We have 12 crystals of three elements, and we want to find one with a volume per atom of 25.92 Å³, within 0.90 Å³. The volume per atom is calculated with PBE in VASP, one candidate at a time. For each candidate, the mean atomic mass is already available. The table below lists it.

| candidate | structure | mean atomic mass (u) |
|---|---|---|
| TbOsB | P6_3/mmc | 120.0 |
| Si3SnO8 | Cmmm | 27.6 |
| Hf3B2Cl4 | Immm | 77.7 |
| Rb2ZrH4 | I-42m | 38.0 |
| GeSnTe3 | P3m1 | 114.8 |
| GaHgS | P1 | 100.8 |
| SnSb2C3 | P6/mmm | 66.4 |
| Zn2CdSe3 | P-4m2 | 80.0 |
| Si2Sb5Se | P6/mmm | 93.0 |
| Zr2SF | P4/mmm | 58.4 |
| AlB2H2 | Immm | 10.1 |
| SrTi2O4 | P6/mmm | 35.3 |

Among crystals of three elements, a higher mean atomic mass mostly goes together with a larger volume per atom, as earlier results show. This gives us a useful hint for choosing the next candidate. Our first choice is Zr2SF, and the calculation gives 15.76 Å³. Since the value is too low, a crystal with a higher mean atomic mass is chosen next. This is GaHgS, with 100.8 u, and it gives 24.73 Å³. From a straight line through the two most recent results, we aim for a mean atomic mass of about 106.4 u. The nearest candidate left is GeSnTe3, at 114.8 u, and the calculation gives 31.02 Å³. Here the search stops without a result. If we follow the rule that guided it and look at the values gathered so far, the mean atomic mass we are after should be between 100.8 u and 114.8 u. No untried candidate sits inside those bounds. Of all the crystals we computed in three runs, GaHgS came closest, with a value of 24.73 Å³.